**Searching films with (001) faces for a target electron affinity**

There are 10 films with (001) faces to choose from. We want an electron affinity of 2.4 eV, with a tolerance of 0.1 eV. CP2K computes one candidate at a time with PBE+D3. The structures used here come from a relaxation with PBEsol. The band gaps below are taken from earlier calculations, one per candidate.

| candidate | crystal structure | film | band gap (eV) |
|---|---|---|---|
| KCl(001) | rock salt | 12.5 Å | 5.1 |
| Mg5Zn2O7(001) | C2/m | 13.2 Å | 2.0 |
| Na3PS4(001) | I-43m | 17.3 Å | 2.4 |
| Hg2P3Cl(001) | C2/c | 11.2 Å | 0.4 |
| BaCl2(001) | Pnma | 18.7 Å | 5.1 |
| LaGaO3(001) | Pnma | 8.3 Å | 2.7 |
| BaI2(001) | Pnma | 21.1 Å | 3.5 |
| Al2O3(001) | C2/m | 10.9 Å | 2.7 |
| MgSiO3(001) | C2/c | 4.9 Å | 3.3 |
| LiAlO2(001) | P4_12_12 | 4.7 Å | 3.5 |

We limit the rule to films with (001) faces. For these, earlier results show that a larger band gap mostly means a smaller electron affinity. The next candidate is chosen accordingly. The search begins with KCl(001). It gives 1.2 eV. The result lies below the target. So we move to a smaller band gap. BaI2(001), with 3.5 eV, gives 1.8 eV. A linear estimate asks for a band gap of about 1.9 eV. Of the remaining crystals, Mg5Zn2O7(001) is nearest, with 2.0 eV. This gives 2.4 eV. This crystal fits. The search is complete after three runs.